The search covers 11 crystals that contain titanium and looks for a mean nearest-neighbour distance of 1.952 Å, allowing 0.009 Å. Candidates are calculated singly with PBEsol+U, using the unnamed plane-wave code. Each candidate's mean atomic mass is already known and serves as a guide. The values are listed below.

| candidate | mean atomic mass (u) |
|---|---|
| ZrTiPb2O6 (Pmm2) | 64.95 |
| ZrHf2TiO8 (C222) | 52.01 |
| ZrTi3O8 (C222) | 30.23 |
| HfTiO4 (P4/mmm) | 48.39 |
| ZrHfTi2O8 (C222) | 41.12 |
| Zr2HfTiS8 (P-4m2) | 55.44 |
| Ba2ZrTiO6 (P4/mmm) | 50.97 |
| Ba2TiSnO6 (P4/mmm) | 53.72 |
| TiWO5 (Amm2) | 44.53 |
| NaLuTi2O6 (Amm2) | 38.97 |
| TiSnPb2O6 (P4/mmm) | 67.70 |

The choice is guided by earlier results for crystals that contain titanium, where the mean nearest-neighbour distance is mostly larger when the mean atomic mass is higher.

For Zr2HfTiS8, the first crystal calculated, the mean nearest-neighbour distance is 2.514 Å.

This is too high, so the next candidate should have a lower mean atomic mass. The choice is NaLuTi2O6, whose mean atomic mass is 38.97 u, and it gives 1.977 Å.

Since the result lies above the target, a crystal with a lower mean atomic mass is taken next: ZrTi3O8, at 30.23 u, which gives 1.946 Å.

This crystal is therefore the one the search was looking for, and the search ends after three runs.